Which strain along [0001] under uniaxial stress gives Sn3Te2Se (P-3m1) the volume per atom we want?

Calculations with r2SCAN, run in VASP, are used here to find the strain along [0001] under uniaxial stress that brings the volume per atom of Sn3Te2Se (P-3m1) to 30.66 Å³ within 0.01 Å³. Runs are possible at -1, -0.5, 0, +0.5 and +1 %, and at no other settings.

Starting at 0 %, the calculation gives 30.54 Å³. The result so far is too low, and physics points the way: stretching a crystal usually gives it more volume. Moving accordingly to +1 % gives 30.66 Å³. That is within the tolerance, so the search ends after two runs.